The aim is to find the share of Ge replaced by Si at which ZrGe2 (Cmcm) attains a volume per atom of 18.360 Å³ (tolerance 0.090 Å³). Calculations with PW91 in SIESTA 5.4.2 are used to answer this. The runs were restricted to 0, 25, 62.5, 75 and 100 %, and no other settings can be evaluated.

At 75 %, the initial calculation yields 17.426 Å³. The value falls short of the target, and one run alone does not indicate the direction of change. A second run at 100 % yields 16.977 Å³. A straight line through the last two runs reaches the target at about 23 %. The nearest available setting, 25 %, gives 18.299 Å³. This lies within the tolerance, and the search ends here.